Which of the 11 crystals of space group I-4m2 reaches a minimum direct gap of 7.6 eV, within 0.2 eV? The candidates are calculated in turn with PBE0@PBE, using GPAW. All structures were first relaxed with PBEsol, and the calculations were then performed on them.

The candidates and their known mean atomic mass are as follows.

| candidate | mean atomic mass (u) |
|---|---|
| ZnCd2S3 | 64 |
| LaTaO4 | 64 |
| ZrHfSi2O8 | 38 |
| Al2InN3 | 35 |
| Al2InAs3 | 66 |
| BeCd2Se3 | 78 |
| Al2InSb3 | 89 |
| Ga2InP3 | 58 |
| Hf2SiGeO8 | 49 |
| Al2InP3 | 44 |
| Al3Sb2P | 59 |

Earlier results for crystals of space group I-4m2 show that those with a higher mean atomic mass mostly have a smaller minimum direct gap. This guides the choice of the next candidate. Starting with LaTaO4, the minimum direct gap is found to be 5.5 eV. The result falls short of the target. The next candidate therefore has a lower mean atomic mass: Hf2SiGeO8 (49 u), which gives 7.6 eV. Since this is within the tolerance, this crystal is the one that was looked for.